**Picking a crystal by its minimum direct gap from crystals of space group Fm-3m that contain oxygen**

One of 11 crystals of space group Fm-3m that contain oxygen is wanted whose minimum direct gap is 5.0 eV within 0.1 eV. The minimum direct gap comes from HSE03 runs in VASP, one crystal per run. The calculations use structures relaxed previously with PBEsol.

The table gives the known mean atomic mass of every candidate.

```
candidate  mean atomic mass (u)
Ba2TiSnO6                    54
SrCaZr2O6                    41
BaCaTi2O6                    37
BaSrHf2O6                    68
SrCaHf2O6                    58
Sr2ZrTiO6                    41
BaSrZr2O6                    50
SrCaSn2O6                    46
BaTi2PbO6                    54
BaSrTi2O6                    42
Ba2ScTaO6                    60
```

Guide for the choice: in earlier results for crystals of space group Fm-3m that contain oxygen, the minimum direct gap was mostly larger where the mean atomic mass was higher.

First run: Ba2ScTaO6, giving 4.4 eV. The value falls short of the target, so the next candidate has a higher mean atomic mass. BaSrHf2O6, at 68 u, gives 4.9 eV. It meets the target 5.0 eV, and the search ends with this crystal.